## Control of the uniaxial stress of V2NiO6 (P-1) by the strain along [001] under uniaxial stress

Using PBEsol in the unnamed plane-wave code, we determine the strain along [001] under uniaxial stress at which V2NiO6 (P-1) attains a uniaxial stress of −2.945 GPa, to within 0.300 GPa. We compute this quantity only at -2, -1, +1 and +2 %.

Starting at −1 %, we obtain a value of −1.502 GPa. Because more stretching needs more tensile stress and the present value is too high, we choose −2 % as the next setting. It gives −3.046 GPa.

The result meets the tolerance, and no further runs are needed. By interpolation between the runs, the exact target of −2.945 GPa corresponds to about −1.93 %.